I had 12 crystals that contain gallium and wanted one with a maximum zone-centre phonon frequency without LO shift of 593.9 cm⁻¹, give or take 20.0 cm⁻¹. Using r2SCAN in the unnamed plane-wave code, I calculated the maximum zone-centre phonon frequency without LO shift for one candidate after another. For each candidate, the mean nearest-neighbour distance is known from earlier calculations. Here are the values.

\begin{tabular}{lrr}
\hline
candidate & structure & mean nearest-neighbour distance (Å) \\
\hline
YGaIn2O6 & P-6m2 & 2.077 \\
Sc2GaN3 & C2/c & 2.175 \\
LuGaO3 & R-3c & 2.000 \\
Ga4SbAs2P & P3m1 & 2.450 \\
GaAgSiSe4 & I-4 & 2.360 \\
Ga2SiGeO7 & Cm & 1.710 \\
MgScGaSnN4 & Pm & 2.015 \\
GaIn2As2N & P3m1 & 2.345 \\
Ga2In5N7 & R3m & 2.071 \\
GaIn4AsP4 & R3m & 2.507 \\
GaIn2Sb2As & P3m1 & 2.661 \\
Ga3In2Sb5 & I-4m2 & 2.705 \\
\hline
\end{tabular}

Earlier results for crystals that contain gallium show that those with a larger mean nearest-neighbour distance mostly have a lower maximum zone-centre phonon frequency without LO shift, and I used this to guide my choice.

I began with Ga2In5N7 and got 684.3 cm⁻¹. Since the value is too high, I chose Sc2GaN3, with a mean nearest-neighbour distance of 2.175 Å, which is larger. The result is 664.7 cm⁻¹. Fitting a straight line to the last two results suggests a mean nearest-neighbour distance of about 2.551 Å. The nearest remaining candidate, GaIn4AsP4 with 2.507 Å, gives 359.9 cm⁻¹. By a straight line through the last two points, the target should lie at a mean nearest-neighbour distance near 2.252 Å. I chose GaIn2As2N (2.345 Å) and got 592.4 cm⁻¹. So this is the crystal the search was meant to find.